We want to know the biaxial strain in the (010) plane at which Au4GePbP4 (Amm2) has a density of 9.12 g/cm³, to within 0.02 g/cm³. The runs below were done with PET-OMat-S in UPET 0.3.1. Keep in mind that runs exist for 0, +0.75, +1.5 and +2.25 % only.

The search begins with a run at 0 %. The result is 9.45 g/cm³. Given that the value is too high and that stretching a crystal usually lowers its density, the appropriate next setting is +1.5 %. It yields 9.24 g/cm³. A straight line through the two latest points meets the target at roughly +2.36 %, so the next run is at the nearest available setting, +2.25 %. It yields 9.13 g/cm³. This meets the target within the tolerance. In total the search took three runs.